### Selecting from crystals of space group P4/mmm by mean nearest-neighbour distance

The task is to find which of 11 crystals of space group P4/mmm has a mean nearest-neighbour distance of 2.8151 Å, within 0.0400 Å. The mean nearest-neighbour distance is calculated for one candidate at a time, with PET-MAD-S 1.6 in UPET.

Each candidate appears below with its known mean atomic mass.

| candidate | mean atomic mass (u) |
|---|---|
| AlGaF6 | 26 |
| HfCrFe2 | 86 |
| MoTeS6 | 52 |
| Mg2AgAu | 88 |
| K2AlF5 | 25 |
| Ge2SeS | 64 |
| Ba2NaTlI6 | 126 |
| AuPd | 152 |
| Sn2SeS | 87 |
| ZrTiN2 | 42 |
| HfNbN2 | 75 |

Among crystals of space group P4/mmm, a higher mean atomic mass mostly goes with a larger mean nearest-neighbour distance. The search uses this to pick candidates. Candidate 1 is MoTeS6, with a mean nearest-neighbour distance of 2.3549 Å. The value is below the target. The next candidate should have a higher mean atomic mass. Mg2AgAu has 88 u, and it gives 2.8400 Å. This is within the tolerance. This crystal is the one sought.